Our question concerns AlAs (zinc blende): for which strain along [001] under uniaxial stress is its mean nearest-neighbour distance equal to 2.4982 Å, within a tolerance of 0.0008 Å? We answer it by calculation, using VASP 6.6.1 with PBE. It should be kept in mind that runs are possible at 0, +1.5, +3 and +4.5 % and at no other settings.

Our starting point is +3 %, which gives 2.4922 Å. The current value is too low. From physics we expect the following: stretching a crystal usually moves its atoms apart. Following this, we continue with +4.5 % and obtain 2.4982 Å. The value of 2.4982 Å at +4.5 % lies within the tolerance of the target, 2.4982 Å, so no further runs are required. The search took two runs.